Among 13 crystals that contain arsenic, a crystal with a volume per atom of 15.270 Å³, within 0.600 Å³, was sought. Candidates were calculated one after another using PBEsol in VASP 6.6.1.

The candidates and their known mean atomic mass were as follows.

```
candidate           structure  mean atomic mass (u)
AlAs2N3                    Cm                  36.5
Ga4As3                   R-3m                  72.0
CdAs2                  I4_122                  87.4
In2AsP                   Ima2                  83.9
GaIn3AsP3                Amm2                  72.8
Na2ZnFeAs2              P-4m2                  52.8
TaNb2AsO10               P4mm                  43.0
K2Hg2SbAs               P-6m2                 112.7
Al3Ga2In5Sb6As4            Pm                  91.2
AlIn5As5P                Pmm2                  83.9
Al2In2AsN5                R3m                  42.9
FeSiAs           half-Heusler                  53.0
Al2GaAs2P                Imm2                  50.8
```

In earlier results for crystals that contain arsenic, a larger volume per atom was mostly found where the mean atomic mass was higher. This trend guided the search. Starting with GaIn3AsP3, the result was 24.686 Å³. To bring the value down toward the target, AlAs2N3 was taken next for its lower mean atomic mass of 36.5 u. The result was 12.977 Å³. The last two results, joined by a straight line, suggested a mean atomic mass of about 43.6 u. The next run was therefore for TaNb2AsO10, at 43.0 u, and gave 17.489 Å³. A straight line through the last two results gave about 39.8 u for the mean atomic mass at the target. The candidate left closest to this was Al2In2AsN5, at 42.9 u, and it gave 13.029 Å³. The search ended without a match. Based on the results so far and the rule that guided the search, the wanted crystal was expected to have a mean atomic mass between 42.9 u and 43.0 u, but none of the untried candidates fell in that range. The closest result was that of TaNb2AsO10, at 17.489 Å³.